### Search of crystals with the fcc structure for a wanted linear thermal expansion coefficient at 300 K

The question is which of 9 crystals with the fcc structure has a linear thermal expansion coefficient at 300 K of 22.2 ×10⁻⁶/K, within 0.3 ×10⁻⁶/K. The linear thermal expansion coefficient at 300 K is calculated with LDA in VASP, one candidate at a time.

Here is the bulk modulus for each candidate, taken from earlier calculations:

| candidate | bulk modulus (GPa) |
|---|---|
| Au | 195 |
| Tc | 340 |
| Mn | 332 |
| Y | 46 |
| Pd | 227 |
| Pb | 53 |
| Cu | 187 |
| Rh | 318 |
| Ag | 139 |

Among crystals with the fcc structure, a higher bulk modulus mostly goes with a smaller linear thermal expansion coefficient at 300 K, at least in earlier results. That is a useful guide here.

I began with Cu and got a linear thermal expansion coefficient at 300 K of 13.2 ×10⁻⁶/K.

That is too low, so a crystal with a lower bulk modulus comes next: Pb, whose bulk modulus is 53 GPa. It gives 22.0 ×10⁻⁶/K.

With that, the search is over, since this crystal meets the target within tolerance.